# Thickness of a film with (11-20) faces at which GaInP2 (P3m1) attains the wanted ionisation energy

The thickness of a film with (11-20) faces at which the ionisation energy of GaInP2 (P3m1) reaches 5.642 eV within 0.010 eV is sought. It is determined by LAK calculations with VASP. The crystal structures were relaxed with r2SCAN before these calculations. Calculations can be carried out only at 4, 6, 8 and 10 Å.

The first run, at 4 Å, gives 5.941 eV. The opening run at the outermost setting gave too high a value. The search was accordingly continued on the only side left, with 8 Å, for which 5.775 eV was obtained.

The last step went the right way but not far enough, so 10 Å is tried next. It gives 5.646 eV. The target of 5.642 eV is thus met within the tolerance, and the search is concluded after three runs.